We want the biaxial strain in the (0001) plane at which BN (P6_3/mmc) has a minimum direct gap of 3.23 eV, with a tolerance of 0.01 eV. Each run is an LDA calculation in PySCF 2.15.1. The structures used here are not relaxed with the same method. They were relaxed earlier with rev-vdW-DF2. Only the following settings can be used in a run: -2, -1, 0, +1 and +2 %.

We start at 0 %. The result is 3.38 eV.

The result is too high, and one point does not give a direction. A second run at -2 % gives 3.53 eV.

The linear estimate from the last two runs is about +2.0 %. At +2 %, the nearest available setting, the result is 3.23 eV.

The result meets the target of 3.23 eV within the tolerance. The search stops here.

All runs from this section are collected in the following table, in the order they were carried out.

| strain (%) | minimum direct gap (eV) |
|---|---|
| 0 | 3.38 |
| -2 | 3.53 |
| 2 | 3.23 |